Biaxial strain in its plane required for a target ionisation energy in TiPbI3Cl3 (single layer)

The question was at which biaxial strain in its plane the ionisation energy of TiPbI3Cl3 (single layer) reached 6.282 eV, within 0.007 eV. It was answered with PBEsol calculations in VASP. Runs were available for -1.6, -0.8, 0 and +0.8 %, and only for these.

Starting at 0 %, the calculation returned 6.381 eV.

A second run was made at −0.8 %, because the value was too high and one run did not show the direction. This run gave 6.333 eV.

A linear estimate from the last two runs put the target at about −1.65 %. The run was made at −1.6 %, the closest setting available, and gave 6.285 eV.

Since this met the target within the tolerance, the search was complete after three runs.

The table below lists each run described above, in chronological order.

```
strain (%)	ionisation energy (eV)
0	6.381
-0.8	6.333
-1.6	6.285
```